# Matching a chosen effective hole mass within crystals of space group I-4m2

Which of these 13 crystals of space group I-4m2 comes to an effective hole mass of 4.3 mₑ within 0.2 mₑ? Candidates are taken one at a time, with PBE calculations in Quantum ESPRESSO. The minimum direct gap of each candidate is known from earlier calculations:

\begin{tabular}{lr}
\hline
candidate & minimum direct gap (eV) \\
\hline
LuTaO4 & 3.1 \\
TiSnS4 & 0.5 \\
ScAl2Ga4InN8 & 1.7 \\
Mg5Te2S3 & 2.0 \\
Zr2TiSiO8 & 3.5 \\
YSc2InN4 & 0.8 \\
NbBiO4 & 2.0 \\
Al2GaAs2P & 1.3 \\
Li2TiPbO4 & 1.5 \\
YSc2GaN4 & 0.7 \\
YSc2AlN4 & 0.5 \\
ZrGeO4 & 3.2 \\
Zr2SiGeO8 & 4.7 \\
\hline
\end{tabular}

Earlier results for crystals of space group I-4m2 show that those with a larger minimum direct gap mostly have a larger effective hole mass, which guides the choice here.

1. The first candidate is YSc2InN4, and its effective hole mass comes out as 0.4 mₑ.
2. Too low. Moving to a larger minimum direct gap, we try Zr2TiSiO8 (3.5 eV), which gives 4.3 mₑ.

This is the crystal we were looking for, so the search stops here.